Calculations with GFN1-xTB in tblite 0.8.0 locate the biaxial strain in the (111) plane at which the volume per atom of AlP (zinc blende) comes to 21.74 Å³, accepting a deviation of 0.05 Å³. We compute this quantity only at -1.6, -0.8, 0, +0.8 and +1.6 %.

A first calculation at -0.8 % gives 21.25 Å³. The value so far is too low. Since stretching a crystal usually gives it more volume, the next run uses 0 %, which gives 21.49 Å³. A straight line through the last two runs reaches the target at about +0.83 %. The nearest available setting, +0.8 %, gives 21.75 Å³. With this value inside the tolerance around the target of 21.74 Å³, the search concludes.

The following table collects every run in the order we carried it out.

| strain (%) | volume per atom (Å³) |
|---|---|
| -0.8 | 21.25 |
| 0 | 21.49 |
| 0.8 | 21.75 |